For AlAgO2 (R-3m), we look for the share of Al replaced by Ga that gives a density of 7.0 g/cm³ (within 0.1 g/cm³). Calculations with PBEsol in the unnamed code will tell us. The available settings are 0, 33.3, 66.7 and 100 %. No values in between can be computed here.

We start at 0 %. The result is 6.3 g/cm³. We started at the extreme setting. The value was too low. So we can only move in one direction, and 33.3 % comes next. It gives 6.7 g/cm³. From a straight line through the last two results, we expect the target near 58 %. The nearest setting on offer is 66.7 %. There we get 7.0 g/cm³. That does it. The setting 66.7 % gives 7.0 g/cm³, which meets the target of 7.0 g/cm³, after three runs.